Here we're looking for the biaxial strain in the (001) plane that gives In2Ge2O7 (Fd-3m) a band gap of 3.315 eV, within 0.050 eV. The calculations are done with GLLB-SC in GPAW. The atomic positions and cells were relaxed with r2SCAN first. The runs are limited to 0, +1.2, +2.4 and +3.6 %, with nothing in between.

At +3.6 %, the result is 2.395 eV. Too low on the first try, and that was at the end of the range, so there is nothing further in that direction. We go to +2.4 %, which comes out at 2.710 eV. A linear estimate based on the last two runs says about +0.1 %. The nearest setting we have is 0 %, giving 3.309 eV. This result meets the target within the tolerance, and with three runs made, we're finished.